For YCoIrSi2 (I-4m2), the mean nearest-neighbour distance depends on the thickness of a film with (100) faces. Using PET-OMat-S in UPET, we search for the thickness of a film with (100) faces that gives 2.4516 Å, within 0.0030 Å. Consider only 4, 6, 7.9 and 9.9 Å, since runs at any other setting are not possible here.

Start with 7.9 Å. The result is 2.4442 Å.

The first value lies below the target. A second run at 4 Å is needed to find the direction, and it yields 2.3818 Å.

The value moved away from the target, so we turn to 9.9 Å on the other side. The result is 2.4519 Å.

This lies within the tolerance, and the search ends.

The complete sequence of runs is summarized below.

| thickness (Å) | mean nearest-neighbour distance (Å) |
|---|---|
| 7.9 | 2.4442 |
| 4 | 2.3818 |
| 9.9 | 2.4519 |